### Search for the biaxial strain in the (001) plane that sets the volume per atom of FeCoNi4Pt2 (Pmmm)

At what biaxial strain in the (001) plane does the volume per atom of FeCoNi4Pt2 (Pmmm) reach 11.49 Å³, within 0.02 Å³? Calculations with LDA in VASP are used to answer this. The available settings are limited to -1.6, -0.8, 0, +0.8 and +1.6 %.

A first calculation at +0.8 % gives 11.56 Å³. Given that stretching a crystal usually gives it more volume and that the present value is too high, the next run uses -0.8 %. Its result is 11.41 Å³. A straight line through the two latest runs meets the target at roughly +0.05 %. The next run is therefore at 0 %, the nearest available setting, giving 11.48 Å³. This run is within the tolerance, and the search concludes after three runs.